At which biaxial strain in the (010) plane does the minimum direct gap of La2Ti2O7 (Cmc2_1) reach 2.831 eV, within 0.005 eV? PBEsol calculations in CP2K answer this. Only the settings -1.5, -1, -0.5 and 0 % can be computed.

A first calculation at 0 % returns 2.930 eV. An extreme setting was tried first and returned a value above the target. The search continues on the one side left, with -1 %, which gives 2.866 eV. A straight line through the last two runs reaches the target at about -1.55 %. The nearest available setting, -1.5 %, gives 2.832 eV. The result lies close enough to 2.831 eV, within the tolerance, and the search is complete.